The aim is to find, among 14 crystals that contain niobium, a crystal whose formation energy is −0.376 eV/atom to within 0.090 eV/atom. Each candidate is calculated in turn with PBEsol using SIESTA.

The table below lists the mean nearest-neighbour distance for each candidate, taken from earlier calculations.

```
candidate   structure  mean nearest-neighbour distance (Å)
HfNbCN            R3m                                 2.23
TiNb4N5          C2/m                                 2.15
Nb4WC5           R-3m                                 2.21
Zr3NbSi4         Pmmm                                 2.68
TaNbN2           P3m1                                 1.97
TaNbC2           R-3m                                 2.22
Ti2TaNbSe8       C2/m                                 2.54
YNbCd2O6        Fm-3m                                 2.17
KLiNb2O6           R3                                 2.00
TiNb             Cmmm                                 2.81
NbAl3          I4/mmm                                 2.70
Ta2NbP3         P-62m                                 2.42
Nb2AsC       P6_3/mmc                                 2.33
HfNbV2O8         Pmmm                                 1.96
```

Since earlier results for crystals that contain niobium show that a larger mean nearest-neighbour distance mostly comes with a higher formation energy, that relation is used to decide which candidate to try.

Starting with Nb4WC5, the calculation gives −0.499 eV/atom. Being too low, this calls for a candidate with a mean nearest-neighbour distance that is larger. HfNbCN, at 2.23 Å, gives −1.375 eV/atom. This is a step away from the target for HfNbCN, which the rule of thumb did not predict, so the mean nearest-neighbour distance is not the whole story. The search continues with the remaining candidates. Being too low, this calls for a candidate with a mean nearest-neighbour distance that is larger. Ti2TaNbSe8, at 2.54 Å, gives −0.853 eV/atom. The value falls short, so the next choice is NbAl3, whose mean nearest-neighbour distance of 2.70 Å is larger. Its result is −0.425 eV/atom. Since this meets the target value −0.376 eV/atom, the search is finished.